The aim is to identify, among 11 crystals that contain zirconium, one with a mean nearest-neighbour distance of 2.2598 Å (within 0.0200 Å), calculating candidates one after another with PBEsol in Quantum ESPRESSO. Below, the candidates are listed together with their mean atomic mass, which is known beforehand.

```
candidate            mean atomic mass (u)
ZrPN3 (Amm2)                           33
ZrHfTi4N6 (Cm)                         45
ZrSnSe2S2 (P-4)                        72
ZrV2N3 (Immm)                          39
ZrTiC2 (P4/mmm)                        41
Zr4Al3C6 (P6_3/mmc)                    40
Zr3O (P6_322)                          72
ZrHfCo4SiGe3 (Amm2)                    75
Zr2Hf5C7 (I4/mmm)                      83
ZrHfTi2O8 (C222)                       41
ZrHfZn2O6 (Fm-3m)                      50
```

In earlier results for crystals that contain zirconium, a higher mean atomic mass usually came with a larger mean nearest-neighbour distance. Candidates were selected with this in mind. The search opens with ZrHfCo4SiGe3, whose mean nearest-neighbour distance comes out at 2.3641 Å. As the value is above the target, Zr3O is chosen next for its lower mean atomic mass of 72 u, and it gives 2.2503 Å. Because this result lies within the tolerance, this crystal is the one sought, identified after two runs.